The task was to find the pressure that brought the volume per atom of TiO2 (anatase) to 11.80 Å³, within 0.02 Å³. Each run was a PBE calculation done in the unnamed plane-wave code. We restricted ourselves to -2, -1, 0, 0.3, 0.7, 1.5, 1.8, 3, 4.2, 5, 7.5, 9, 10, 18 and 30 GPa, because no calculations could be carried out at any other setting.

As a starting point we chose 0 GPa. The result was 11.67 Å³. At this point the value was too low. We knew that pressure lowers the volume per atom, so we chose -2 GPa as the next setting, on the side that this pointed to. It gave 11.80 Å³. The value lay within the tolerance, and the search was complete after two runs.